# Finding the pressure that gives NbB2 (P6/mmm) a wanted elastic constant C44

At which pressure does the elastic constant C44 of NbB2 (P6/mmm) reach 263 GPa, within 1 GPa? We answer this with PBEsol calculations in VASP. Only the settings 0, 2, 4, 6 and 8 GPa are available for runs.

A first run at 6 GPa gives 257 GPa. That is too low, and one run does not show which way to go, so we try 8 GPa. It gives 263 GPa. This meets the target within the tolerance, and the search ends.